Searching crystals that contain lanthanum for a given mean nearest-neighbour distance

The question here is which of 15 crystals that contain lanthanum has a mean nearest-neighbour distance of 1.7434 Å, within 0.0500 Å. We calculate the mean nearest-neighbour distance one candidate at a time with PW91 in VASP 6.6.1. The table below gives the mean atomic mass of each candidate, which we know in advance.

```
candidate,structure,mean atomic mass (u)
LaVO4,I4_1/amd,42
LaYO3,P3m1,55
LaLu2YO6,P4/mmm,67
LaPt2Si,R-3m,139
LaYV2O8,I-4m2,38
LaTaO4,P-4m2,64
LaAgBiSb,P4/nmm,144
LaScO3,P3m1,46
LaLuO3,I4/mcm,72
LaAgSO,P3m1,74
LaNi2Si2,I4/mmm,62
LaC2,I4/mmm,54
LaLuYScO6,R3,54
KLaHf2O6,Amm2,63
LaPdBiSb,P4/nmm,144
```

We can use a trend from earlier results: among crystals that contain lanthanum, the mean atomic mass and the mean nearest-neighbour distance mostly rise together. So when the mean nearest-neighbour distance should be larger, we pick a candidate whose mean atomic mass is higher.

The first candidate is LaPt2Si, which gives 2.6900 Å. Too high. LaC2, whose mean atomic mass is 54 u, is lower in mean atomic mass and gives 1.7418 Å. This result is close enough to 1.7434 Å, which makes it the crystal we were after.